Target: a band gap of 6.598 eV for C (R-3), within 0.030 eV. Setting varied: thickness of a hydrogen-capped film with (10-11) faces. Method: non-SCC DFTB+LJ in DFTB+ 25.1. Only the settings 3.9, 7.1, 10.2 and 13.4 Å can be used here, so any value in between has to be judged from these runs.

The first run, at 7.1 Å, gives 6.770 eV. Since the value is too high and one run says nothing about direction, we add a run at 10.2 Å, which yields 6.607 eV. This falls inside the tolerance, so no further runs are needed. In total the search took two runs.